Density of crystals of space group Pm that contain germanium: search for a target value

Which of 11 crystals of space group Pm that contain germanium has a density of 4.228 g/cm³ within 0.300 g/cm³? Candidates are calculated one after the other with PBE in CP2K 2026.2. The mean atomic mass of each candidate is already known and is listed below.

| candidate | mean atomic mass (u) |
|---|---|
| Pd3PtSi3Ge | 83.90 |
| Ni3PtGe4 | 82.71 |
| CoPd3Si2Ge2 | 72.45 |
| CoNiPd2Ge4 | 77.62 |
| CoPdSiGe | 66.52 |
| Si3Ge3N8 | 29.59 |
| Si3Ge5 | 55.93 |
| Ru2W2Si7Ge | 69.92 |
| CoNi3Si2Ge2 | 54.56 |
| CoPt3Si2Ge2 | 105.70 |
| PtIr3Ge4 | 132.78 |

Earlier results for crystals of space group Pm that contain germanium show that those with a higher mean atomic mass mostly have a higher density. This guides the choice of candidates. The search starts with Ni3PtGe4, which gives 9.332 g/cm³. Since the value is above the target, Si3Ge3N8 is chosen next for its lower mean atomic mass of 29.59 u. It yields 4.199 g/cm³. This crystal is the one sought, and the search ends.